This experiment determines, with optB88-vdW in CP2K 2026.2, the biaxial strain in the (001) plane at which SrCaTi2O6 (I-42m) has a minimum direct gap within 0.010 eV of 2.328 eV. Calculations can be carried out at the following settings only: -4.5, -3, -1.5 and 0 %.

At 0 % the first result is 2.150 eV.

Since the result at the extreme setting was already too low, the search continues on the one remaining side with -3 %, which gives 2.324 eV.

The value is within the tolerance, which ends the search after two runs.